Out of 12 films with (100) faces that contain selenium, the goal is one with a minimum direct gap of 1.541 eV, within 0.040 eV. Candidates are calculated one after another with PBEsol in Quantum ESPRESSO 7.5. Previous calculations have already provided the mean nearest-neighbour distance of all candidates, as shown here:

| candidate | crystal structure | film | mean nearest-neighbour distance (Å) |
|---|---|---|---|
| LaCuSeO(100) | P4/nmm | 6.0 Å | 2.32 |
| Sc2GeTe3Se(100) | Imm2 | 8.6 Å | 2.68 |
| Cd3Hg2Se5(100) | I-4m2 | 8.7 Å | 2.59 |
| Ta3P3Se2O13(100) | – | 10 Å, Se at the surface | 1.70 |
| ZnCd4Se2S3(100) | Imm2 | 8.2 Å | 2.43 |
| Cd5Te4Se(100) | I-4m2 | 6.8 Å | 2.73 |
| Pb4TeSe2S(100) | I4/mmm | 15.4 Å | 2.92 |
| PtGeSe(100) | Pca2_1 | 6.0 Å | 2.40 |
| MgCd4Se5(100) | I-4m2 | 6.4 Å | 2.58 |
| Hf2Ti2SeO7(100) | – | 8 Å, Se at the surface | 1.95 |
| GaTlSe2(100) | I4/mcm | 11.9 Å | 2.63 |
| Pb4TeSe3(100) | C2/m | 21.4 Å | 2.95 |

Among films with (100) faces that contain selenium, a larger mean nearest-neighbour distance has mostly gone together with a smaller minimum direct gap in earlier results, and we can use that to pick candidates. Starting with Cd5Te4Se(100), the result is 1.291 eV. That is too low, so the next candidate should have a smaller mean nearest-neighbour distance: MgCd4Se5(100), with 2.58 Å. It gives 1.542 eV. So this crystal is the one, found after two runs.